Question: which biaxial strain in the (001) plane gives Al2Cu (antifluorite) a maximum zone-centre phonon frequency without LO shift of 327.31 cm⁻¹, within 2.00 cm⁻¹? It is answered by runs with PET-OMAD-S in UPET. Results can be obtained for -3, -2, -1 and 0 %, and for no other settings.

To begin, 0 % is tried, giving 282.45 cm⁻¹. Result of the first run: too low, at an extreme setting. That leaves the settings on one side only. Next: -2 %, which gives 311.21 cm⁻¹. A straight line through the last two runs reaches the target at about -3.1 %. The nearest available setting is -3 %, which gives 326.01 cm⁻¹. That result is close enough to the target of 327.31 cm⁻¹, and the search stops after three runs.